I wanted to find the pressure at which W2MoN3 (I4/mmm) has a lattice parameter c of 14.61 Å (tolerance 0.01 Å), so I ran the chgnet package with CHGNet 0.3.0 at several settings. Any run I do has to be at one of 0, 2, 4 and 6 GPa, as no other settings are possible.

I began with 0 GPa, which gave 14.66 Å.

The value so far was too high. Since pressure usually shortens the lattice parameters, I knew which side to go to, and the next run at 4 GPa gave 14.57 Å.

A straight line through the last two runs reaches the target at about 2.2 GPa. The nearest setting I could use was 2 GPa, and it gave 14.61 Å.

This meets the target of 14.61 Å within the tolerance, and I ended the search after three runs.